Task: among 11 crystals that contain calcium, find one with an effective electron mass of 0.222 mₑ to within 0.010 mₑ. Candidates are calculated one after another with PBEsol in SIESTA.

The table below gives the minimum direct gap of each candidate, taken from earlier calculations.

<table>
<tr><th>candidate</th><th>structure</th><th>minimum direct gap (eV)</th></tr>
<tr><td>Ca2ZrTiO6</td><td>P4/mmm</td><td>2.453</td></tr>
<tr><td>Ca2ZrHfO6</td><td>P4/mmm</td><td>3.664</td></tr>
<tr><td>CaSO4</td><td>Cmcm</td><td>6.497</td></tr>
<tr><td>Ca3Te2Se</td><td>P-6m2</td><td>2.547</td></tr>
<tr><td>CaHfSO2</td><td>P4/mmm</td><td>2.662</td></tr>
<tr><td>Ca3Zr2O7</td><td>I4/mmm</td><td>3.316</td></tr>
<tr><td>CaMg2Bi2</td><td>P-3m1</td><td>0.490</td></tr>
<tr><td>CaZn3O4</td><td>Cm</td><td>1.484</td></tr>
<tr><td>CaZnO2</td><td>P-4m2</td><td>1.830</td></tr>
<tr><td>SrCaHf2O6</td><td>Fm-3m</td><td>3.610</td></tr>
<tr><td>Ba2CaWO6</td><td>Fm-3m</td><td>2.768</td></tr>
</table>

Among crystals that contain calcium, a larger minimum direct gap mostly goes with a larger effective electron mass in earlier results. We use that to guide the choice.

1. We started with SrCaHf2O6. Its effective electron mass comes out at 0.469 mₑ.
2. The last result is above the target, so the search moves to a smaller minimum direct gap. CaZnO2, with 1.830 eV, gives 0.253 mₑ.
3. From a straight line through the last two results, we'd want a minimum direct gap near 1.575 eV. CaZn3O4 comes nearest (1.484 eV) and gives 0.228 mₑ.

This one fits 0.222 mₑ within the tolerance, so the search ends here after three runs.